**Crystals of two elements: selection by maximum zone-centre phonon frequency without LO shift**

The aim is to find, among 13 crystals of two elements, one with a maximum zone-centre phonon frequency without LO shift of 718 cm⁻¹ within 50 cm⁻¹. Candidates are calculated one at a time with r2SCAN+D3(BJ) in the unnamed code. The mean nearest-neighbour distance of every candidate is known from previous calculations and is tabulated as follows.

```
candidate	mean nearest-neighbour distance (Å)
CrO2 (R3m)	1.8857
InTe (R3m)	2.8131
C5Br4 (P2_1/c)	1.6106
BiS2 (C2/m)	2.4344
MoO2 (R3m)	2.0235
GaSb (wurtzite)	2.6376
GaS (C2/m)	2.3303
AsCl5 (P2_1/c)	2.1812
TiO2 (P6_222)	1.8057
CaO (rock salt)	2.3867
C11F7 (C2/m)	1.3239
YCl (P-3m1)	2.7638
WO2 (R3m)	2.0331
```

Among crystals of two elements, a larger mean nearest-neighbour distance has in earlier results mostly gone with a lower maximum zone-centre phonon frequency without LO shift. The search makes use of this.

The first candidate is GaSb, whose maximum zone-centre phonon frequency without LO shift comes out as 228 cm⁻¹. Since the result is too low, GaS is chosen next for its smaller mean nearest-neighbour distance of 2.3303 Å. The result is 377 cm⁻¹. By a linear estimate from the last two results, the target corresponds to a mean nearest-neighbour distance of about 1.6270 Å. The nearest remaining candidate is C5Br4, at 1.6106 Å. It gives 1529 cm⁻¹. The last two results, joined by a straight line, point to a mean nearest-neighbour distance near 2.1173 Å. The closest remaining candidate, AsCl5 (2.1812 Å), gives 418 cm⁻¹. From a straight line through the last two points, a mean nearest-neighbour distance of about 2.0271 Å is expected to meet the target. MoO2 comes closest at 2.0235 Å and gives 734 cm⁻¹. This crystal fulfils the requirement. No further candidates are examined.